At which thickness of a film with (100) faces does the mean nearest-neighbour distance of Al2CuAgTe4 (I-42m) come to 2.5605 Å, within 0.0030 Å? This was determined from r2SCAN calculations in the unnamed plane-wave code. Within this study, runs can be made at 6.1, 9.1, 12.1 and 15.2 Å and at no other setting.

At 6.1 Å, the initial calculation yields 2.5253 Å. 9.1 Å was tried next, because the first run, made at the end of the range of settings, gave a value that was too low and left candidates on one side only. It gave 2.5585 Å. No further settings were tried, as this value falls within the tolerance. The search thus required two runs.